We seek the pressure for which the lattice parameter a of ZrB2 (P6/mmm) equals 3.1163 Å within 0.0020 Å. The calculations are done with PBEsol using the unnamed code. The set of possible settings was limited to 0, 2.5, 5 and 10 GPa.

A first calculation at 0 GPa returns 3.1542 Å.

The value obtained so far is too high. Since pressure usually shortens the lattice parameters, the search moves to 5 GPa. This run gives 3.1352 Å.

Fitting a straight line to the last two runs points to about 10.0 GPa. We take 10 GPa as the nearest option. The result is 3.1174 Å.

The result falls within the tolerance. In total, the search took three runs.